Which of 15 crystals of space group R-3 that contain oxygen has a minimum direct gap of 4.509 eV, within 0.100 eV? We calculate the minimum direct gap for one candidate at a time with LDA in GPAW. For each candidate, earlier calculations supply the formation energy, shown in the table that follows.

| candidate | formation energy (eV/atom) |
|---|---|
| MgSiO3 | -3.096 |
| MgSnO3 | -2.446 |
| ScAlO3 | -3.615 |
| MgGeO3 | -2.505 |
| SiSn3O8 | -2.144 |
| MgHfB2O6 | -3.158 |
| LuAlO3 | -3.541 |
| Ga2O3 | -2.114 |
| Li2NbSbO6 | -2.460 |
| MgTiB2O6 | -3.011 |
| YAlO3 | -3.560 |
| MgTiBi2O6 | -2.368 |
| Ba2TaBiO6 | -2.869 |
| YScO3 | -3.906 |
| Li2VSbO6 | -2.231 |

For crystals of space group R-3 that contain oxygen, earlier results indicate that the formation energy and the minimum direct gap mostly move in opposite directions. The search therefore picks candidates by their formation energy.

The first candidate is Ga2O3, with a minimum direct gap of 2.975 eV. To bring the result up toward the target, we choose a lower formation energy: Ba2TaBiO6 with -2.869 eV/atom, giving 2.378 eV. For Ba2TaBiO6, the rule of thumb fails: the result moves away from the target. The formation energy is therefore only a rough guide, and we keep searching. Since the value is too low, the next choice is YScO3, with a lower formation energy of -3.906 eV/atom. The calculation returns 4.591 eV. That identifies the crystal in question, which ends the search after three runs.